### Finding a target band gap among crystals of space group R3m that contain arsenic

This search looked among 8 crystals of space group R3m that contain arsenic for one with a band gap of 0.690 eV, within 0.050 eV. Candidates were calculated one after another using r2SCAN in VASP.

The following table lists the mean atomic mass of each candidate, which was known before any calculation.

\begin{tabular}{lr}
\hline
candidate & mean atomic mass (u) \\
\hline
Al2B3As5 & 46.10 \\
Al2Ga5Bi3As4 & 94.94 \\
Al2Ga2Sb3As & 79.20 \\
In5Sb3As2 & 108.92 \\
Ga5Sb3As2 & 86.37 \\
AlGa6As5P2 & 62.99 \\
B2AsP & 31.88 \\
Al5Sb3As2 & 65.00 \\
\hline
\end{tabular}

For crystals of space group R3m that contain arsenic, earlier results indicated that the band gap is mostly smaller where the mean atomic mass is higher. This was used to pick candidates. The search began with Ga5Sb3As2, whose band gap came out as 0.000 eV. Being too low, this pointed to a crystal with a lower mean atomic mass. The choice was Al2B3As5, with 46.10 u, and it gave 0.703 eV. This crystal satisfied the target within the tolerance, and no further candidates were checked.